Which biaxial strain in the (001) plane gives Ta2NbW3 (Cmmm) an in-plane stress of -6.981 GPa, within 0.700 GPa? We address this with PBEsol calculations in VASP. Calculations are available only at -2, -1, +1 and +2 %.

Our first run uses -1 % and returns -3.418 GPa. The result to date is too high. The next step follows from the fact that more stretching needs more tensile stress. Setting -2 % gives -7.361 GPa. This is within the tolerance, so no further run is needed. The exact value -6.981 GPa corresponds to roughly -1.90 %, by interpolation between the runs.